### A survey of crystals that contain titanium for a chosen mean nearest-neighbour distance

Which of 13 crystals that contain titanium has a mean nearest-neighbour distance of 2.53 Å, within 0.03 Å? To find out, the mean nearest-neighbour distance is calculated for one candidate at a time with optB88-vdW in CP2K 2026.2. We already have the mean atomic mass for all candidates, and it is listed below.

| candidate | mean atomic mass (u) |
|---|---|
| Ti2C (CdI2 type) | 36 |
| TiGe (zinc blende) | 60 |
| TiZnF6 (R-3) | 28 |
| Ti2Te3S (P3m1) | 85 |
| TiAlCuW (F-43m) | 81 |
| TiWMo2Se8 (Pmm2) | 88 |
| BaTiO3 (R3m) | 47 |
| TiTaCN (P3m1) | 64 |
| TiPdGe (half-Heusler) | 76 |
| ZrTiWSi6 (P2) | 55 |
| ZrTiGe2 (Pmmn) | 71 |
| Ti2TaNbN4 (Pmm2) | 53 |
| Ti3GeO8 (P3m1) | 29 |

Earlier results for crystals that contain titanium show that those with a higher mean atomic mass mostly have a larger mean nearest-neighbour distance as well. This trend guides the choice of which candidate to try next.

Our first calculation is for Ti2TaNbN4, and it returns a mean nearest-neighbour distance of 2.17 Å. Being below the target, the result points toward a higher mean atomic mass, so we calculate TiPdGe (76 u) and find 2.59 Å. From the last two points, a straight line reaches the target at a mean atomic mass of about 73 u. We therefore calculate ZrTiGe2, whose mean atomic mass of 71 u is closest, and obtain 2.68 Å. The calculation for ZrTiGe2 goes against the rule of thumb, since the result moved away from the target. Other factors besides the mean atomic mass matter, but we continue the search. Since the value lies above the target, we turn to a crystal with a lower mean atomic mass, namely TiGe with 60 u, and obtain 2.54 Å. With that, the search is over, since this crystal matches the target within the tolerance after four runs.